Finding the biaxial strain in the (001) plane that sets the volume per atom of Ga3Fe (P4_2/mnm)

Question: at which biaxial strain in the (001) plane does the volume per atom of Ga3Fe (P4_2/mnm) reach 15.932 Å³, within 0.030 Å³? We answer this with PBEsol calculations in GPAW. Only the settings -1.2, 0, +1.2 and +2.4 % are available for runs.

The first run, at 0 %, gives 15.580 Å³.

The search stands at a value that is too low. It is known that stretching a crystal usually gives it more volume. Following that, the next setting is +1.2 %. It gives 15.751 Å³.

A straight line through the last two points hits the target near +2.5 %. Running at +2.4 %, the closest setting, gives 15.916 Å³.

The result falls within the tolerance. The search is done, with three runs in total.